We search for the thickness of a film with (001) faces that brings the density of states near the Fermi level of Fe2Ni (Cmcm) to 1.14 states/eV per atom, allowing 0.01 states/eV per atom, using PBEsol in VASP. Calculations can be done at 3.4, 5.1, 6.8 and 8.5 Å only, which sets the resolution of the answer.

A first run at 5.1 Å yields 1.11 states/eV per atom. The result falls short of the target. To find the direction, we run at 3.4 Å and obtain 1.14 states/eV per atom. The result is close enough to 1.14 states/eV per atom, and no further runs are needed.